The question here is at which biaxial strain in its plane the film height of ZrTiTe2N (single layer) reaches 6.45 Å, within 0.01 Å. I answered it with MACE-MPA-0 calculations in MACE. I could run the calculations only at the following settings: -0.75, 0, +0.75 and +1.5 %.

The first run, at 0 %, gave 6.40 Å. Too low a value and no indication of direction led to a second run, at +1.5 %, which yielded 6.31 Å. The last two runs, joined by a straight line, point to about -0.83 %. I therefore calculated at -0.75 % and obtained 6.45 Å. This falls within the tolerance, and the search was complete.

All of the calculations discussed above are summarised in the following table in order of execution.

| strain (%) | height (Å) |
|---|---|
| 0 | 6.40 |
| 1.5 | 6.31 |
| -0.75 | 6.45 |